Search across 9 films with (010) faces. Target ionisation energy: 4.710 eV ± 0.070 eV. Each candidate is run with LDA in SIESTA 5.4.2. Geometry came from a prior PBE relaxation.

For each candidate, band gap is already known from earlier calculations:

```
candidate	crystal structure	film	band gap (eV)
Cs3ClO(010)	Pnma	9.0 Å	1.515
Ge2SiN4(010)	P2_1/m	6.1 Å	1.264
GaIn5As6(010)	Cm	13.0 Å	0.438
Si3Ge(010)	Imm2	19.3 Å, H-capped	0.371
Al6SbAs4P(010)	Cm	12.3 Å	0.855
Y2O3(010)	Pbcn	5.8 Å	2.730
Al2GaInN4(010)	Cm	6.5 Å	1.607
TaNbO5(010)	P2_1/m	9.6 Å	1.845
K2Au2GeSe4(010)	Fddd	10.5 Å	1.381
```

Guide for the selection: in earlier results for films with (010) faces, band gaps and ionisation energies mostly rise together.

The first crystal calculated is Al6SbAs4P(010), with an ionisation energy of 5.279 eV. This is too high, so a crystal with a smaller band gap comes next: GaIn5As6(010), whose band gap is 0.438 eV. It gives 4.980 eV. Result too high. Next candidate Si3Ge(010), band gap 0.371 eV, smaller than before. Result 4.473 eV. Search closed without a match. From the results so far and the selection rule, the wanted crystal should have a band gap between 0.371 eV and 0.438 eV, but none of the untried candidates falls in that range. Closest result: 4.473 eV for Si3Ge(010).